**Screening crystals of 5 elements for a target band gap**

Task: find which of 12 crystals of 5 elements has a band gap of 2.12 eV, within 0.20 eV. Band gap calculated one candidate at a time with HSE06@PBE in GPAW. Before the runs, all structures had been relaxed with PBE.

Mean atomic mass is available for every candidate:

```
candidate            mean atomic mass (u)
Ba2CaZr2HfO9 (Amm2)                  54.6
SrLaNbZnO6 (F-43m)                   48.1
NaLiH4Cl2O2 (Cmcm)                   13.7
SrLaZnSbO6 (F-43m)                   51.0
ZnCdSn2PbSe5 (Cm)                   101.7
MgZnCdS2O (Cmc2_1)                   47.0
MgSnPb4Se2S4 (Pm)                   104.8
Al4Ga2InAs6P (Cm)                    60.2
ZnCdSnPb2Se5 (Cm)                   110.6
TaNbTl6Se4S4 (Cmm2)                 121.5
Rb3AgAu2C6N6 (P-1)                   50.8
K4Na4Si3GeAs8 (C2)                   50.2
```

The choice of candidates relies on earlier results for crystals of 5 elements, in which a higher mean atomic mass has mostly come with a smaller band gap. The first candidate, MgSnPb4Se2S4, gives 0.49 eV. Below target, so lower mean atomic mass next: ZnCdSn2PbSe5, mean atomic mass 101.7 u, gives 0.60 eV. To bring the result up, Al4Ga2InAs6P is calculated next, with a lower mean atomic mass of 60.2 u. It gives 1.65 eV. Linear estimate puts the mean atomic mass at about 41.6 u, so MgZnCdS2O (47.0 u) is next. It gives 2.06 eV. This crystal fits. No further candidates checked.